### Dependence of the lattice parameter a of AlGaCO (P3m1) on pressure

The question addressed here is at which pressure the lattice parameter a of AlGaCO (P3m1) reaches 3.330 Å, within 0.007 Å. It is answered by RPBE calculations in SIESTA. The available runs are restricted to 0, 5, 10, 15 and 20 GPa, and no intermediate settings can be computed.

The initial run is made at 0 GPa and yields 3.352 Å. The current value is too high. It is known that pressure usually shortens the lattice parameters. The search therefore moves to 5 GPa, which yields 3.315 Å. Between 0 GPa and 5 GPa, two neighbouring settings, the result passes through the target value of 3.330 Å, yet neither setting gives a result within the tolerance. 5 GPa is the closer of the two, with 3.315 Å. By linear interpolation, the target would be reached at about 3.0 GPa.